### Transverse speed of sound across crystals of three elements: searching for a target value

Out of 14 crystals of three elements, the goal is one with a transverse speed of sound of 2.499 km/s, within 0.100 km/s. Candidates are calculated one after another with SevenNet-0 in SevenNet 0.13.0. For each candidate, the mean nearest-neighbour distance is known from earlier work. The table lists them.

\begin{tabular}{lrr}
\hline
candidate & structure & mean nearest-neighbour distance (Å) \\
\hline
TaNbC & R3m & 2.1942 \\
CrMoC2 & R-3m & 2.1138 \\
Cr2MoN3 & P-3m1 & 2.0422 \\
CsTlI3 & cubic perovskite & 3.3967 \\
Si5SnC6 & C2 & 1.9212 \\
LiSc2Co & Heusler & 2.7996 \\
VMoSi4 & C2/m & 2.5777 \\
Ti2WSi2 & P4/mbm & 2.5084 \\
Al2CuAg & P-6m2 & 2.6286 \\
CuAgCl2 & P3m1 & 2.3897 \\
MnCuTe2 & R-3m & 2.7755 \\
SnPb2Se3 & P-3m1 & 3.0750 \\
ThSbSe & P4/nmm & 3.0246 \\
Ba2NbO4 & I4/mmm & 2.2534 \\
\hline
\end{tabular}

What helps in picking candidates is that, for crystals of three elements, earlier results mostly pair a larger mean nearest-neighbour distance with a lower transverse speed of sound.

The calculation for Al2CuAg, the first candidate, gives 1.801 km/s. We are below the target, so I chose CuAgCl2, which has a smaller mean nearest-neighbour distance (2.3897 Å). The calculation gives 1.267 km/s. The result for CuAgCl2 moved away from the target. The mean nearest-neighbour distance is a guide here, not the whole story. To bring the value up, the next candidate needs a smaller mean nearest-neighbour distance. That is Si5SnC6, with 1.9212 Å, which gives 5.237 km/s. A straight line through the last two results puts the target at a mean nearest-neighbour distance of about 2.2443 Å. Of the remaining candidates, Ba2NbO4 comes nearest (2.2534 Å), and it gives 2.551 km/s. So this crystal is the one, found after four runs.